This memo reports a search for the biaxial strain in the (110) plane at which NbRh3 (Cu3Au type) has a Fermi velocity of 5.048 ×10⁵ m/s, to within 0.030 ×10⁵ m/s. All runs use PBEsol in Elk 10.4.9. All geometries come from an earlier relaxation with r2SCAN. Runs are available only at -3, -1.5, 0, +1.5 and +3 %.

A first calculation at 0 % returns 5.205 ×10⁵ m/s. That is too high, and one run does not show which way to go. A second run at -1.5 % gives 5.318 ×10⁵ m/s.

Drawing a straight line through the last two results puts the target near +2.1 %. At +1.5 %, the nearest setting available, the result is 5.033 ×10⁵ m/s. Since this is within tolerance, the search ends after three runs.